Calculations with PBEsol in the unnamed plane-wave code are used to find, among 12 crystals of three elements, one with a formation energy of -1.37 eV/atom within 0.10 eV/atom. Each calculation treats a single candidate.

The mean atomic mass of each candidate is already known and is listed in the following table.

```
candidate          mean atomic mass (u)
ScAl3O6 (R3)                       22.2
Ta2AlRu (I4/mmm)                  122.5
Ta3Nb2N5 (P-6m2)                   79.9
CuAu5Sn6 (R-3)                    146.7
Zn5Se2S3 (R3m)                     58.1
Mn2FeNi3 (P4mm)                    57.0
In4NiPd (P4/mmm)                  104.1
TaAlO4 (Cmc2_1)                    45.3
AlCu2Ag (P-3m1)                    65.5
LiGaO2 (P4_12_12)                  27.2
Sn4TeO7 (Pmm2)                     59.5
Hf3SnO8 (Immm)                     65.2
```

Within crystals of three elements, those with a higher mean atomic mass have in earlier results mostly shown a higher formation energy. The next candidate is chosen with this in mind.

LiGaO2 is calculated first and gives -2.06 eV/atom. Being below the target, the result points to a crystal with a higher mean atomic mass. For TaAlO4, with 45.3 u, the calculation gives -2.76 eV/atom. Contrary to expectation, the calculation for TaAlO4 moves the result away from the target. The mean atomic mass is therefore not decisive by itself. The search is continued. Being below the target, the result points to a crystal with a higher mean atomic mass. For Ta3Nb2N5, with 79.9 u, the calculation gives -1.33 eV/atom. This is the crystal that was looked for, and the search stops here.